# Crystals that contain germanium: search by band gap

We search 12 crystals that contain germanium for one with a band gap of 4.92 eV, within 0.10 eV, and calculate each candidate in turn with PBE0@PBE in GPAW 26.7.0. A relaxation with LDA provides the crystal structures for these calculations. The known mean atomic mass of every candidate appears in the following table.

```
candidate,structure,mean atomic mass (u)
ZrHf2Ge3O9,P4/mmm,54.01
HfSi4GeN8,R3m,33.97
Mg4SiGe3N8,P1,28.45
SiGe2SnO8,C2/m,35.00
SiGeO4,Pc,27.45
Ge2N2O,Cmc2_1,37.85
MgGe2O4,Imma,33.37
MgGeN2,Pna2_1,31.24
HfGeO4,Cmmm,52.52
Si3Ge,P3m1,39.22
SiGeSe2S2,P1,53.80
Mg2SiGeN4,Pc,25.67
```

The choice of candidates follows earlier results for crystals that contain germanium, in which those with a higher mean atomic mass mostly show a smaller band gap. For MgGe2O4, the first candidate, we get 2.73 eV. We need a higher result, so we take Mg2SiGeN4, with a lower mean atomic mass of 25.67 u. The calculation gives 5.75 eV. A straight line through the last two results puts the target at a mean atomic mass of about 27.79 u. Of the crystals left, SiGeO4 comes nearest, with 27.45 u. It gives 7.42 eV. The result for SiGeO4 runs against the rule of thumb, so other factors besides the mean atomic mass play a part. Since the value is too high, we try MgGeN2, which has a higher mean atomic mass (31.24 u). It gives 4.96 eV. The search therefore ends with this crystal as the one we are looking for.